## Among crystals that contain gallium, one crystal with the wanted mean nearest-neighbour distance

This search covers 16 crystals that contain gallium. The target is a mean nearest-neighbour distance of 2.1465 Å, within 0.0200 Å, calculated with PBE in VASP 6.6.1 for one candidate at a time.

The following table lists the mean atomic mass of each candidate, which is already known.

| candidate | structure | mean atomic mass (u) |
|---|---|---|
| Ga6AsP5 | P3m1 | 54.0 |
| Al3GaB2P6 | Pm | 29.8 |
| Zn2AlGaIn2O8 | C2/m | 41.8 |
| Sc3GaN4 | Pmm2 | 32.6 |
| Al2GaInSb2As2 | Pm | 79.0 |
| ScAlGaInS6 | Cm | 44.9 |
| Sr2GaIn2Pb | P3m1 | 113.6 |
| Al2Ga2AsPN2 | Pm | 40.9 |
| Ga2In2As3P | R3m | 78.1 |
| GaIn4As2P3 | Cm | 77.2 |
| Li4GaNi5 | P4/m | 39.1 |
| Sc2AlGa3N6 | P2/m | 34.2 |
| Ga5As3P2 | I-4m2 | 63.5 |
| CaGaSiH | P3m1 | 34.7 |
| Ga2FeNi5N2 | I4/mmm | 51.7 |
| Ba2GaAuO4 | P4/mmm | 75.7 |

Within crystals that contain gallium, earlier data show that crystals with a higher mean atomic mass mostly also have a larger mean nearest-neighbour distance. This is used to direct the search.

Starting with Ga2In2As3P, the result is 2.5213 Å. The result exceeds the target, so the search turns to a lower mean atomic mass. With ScAlGaInS6, whose mean atomic mass is 44.9 u, the value is 2.3933 Å. Since the result is too high, Al3GaB2P6 is chosen next for its lower mean atomic mass of 29.8 u. The result is 2.1606 Å. This lies within the tolerance of the target, and the crystal is the one looked for. The search ends after three runs.